We seek the share of Sn replaced by Ga at which BaSn5 (P6/mmm) attains a volume per atom of 23.5 Å³, within 0.4 Å³, using PBEsol calculations in SIESTA. Calculations are, however, available only at 0, 20, 60, 80 and 100 %, so the answer must be drawn from these settings alone.

Starting at 100 %, one obtains 21.9 Å³. 60 % is taken next, because the first run, made at the outermost setting, returned a value that was too low and so left only one direction open. The value at 60 % is 25.1 Å³. Taking the last two results to lie on a straight line gives an estimate of about 80 %, and the run is made at the nearest available setting, 80 %. It gives 23.7 Å³. The target of 23.5 Å³ is thereby met to within the tolerance, and the search stops here.